The volume per atom of V3Ga3N8 (Pm) as a function of the strain along [001] under uniaxial stress

For V3Ga3N8 (Pm), the aim is a volume per atom of 12.94 Å³, within 0.01 Å³, and the quantity to be varied is the strain along [001] under uniaxial stress. The calculations were carried out at the PET-OMat-S level in UPET 0.3.1. Calculations are, however, available only at -1.5, 0, +1.5 and +3 %, so the answer must be drawn from these settings alone.

We begin at 0 %, which gives 12.89 Å³. Because stretching a crystal usually gives it more volume, a value that is too low indicates which side of the range to explore. The next run, at +3 %, yields 12.99 Å³. Drawing a straight line through the two most recent results, one expects the target at roughly +1.5 %. At +1.5 %, the nearest available setting, the value is 12.94 Å³. As this is within the tolerance of the target, the search is complete, having required three runs in all.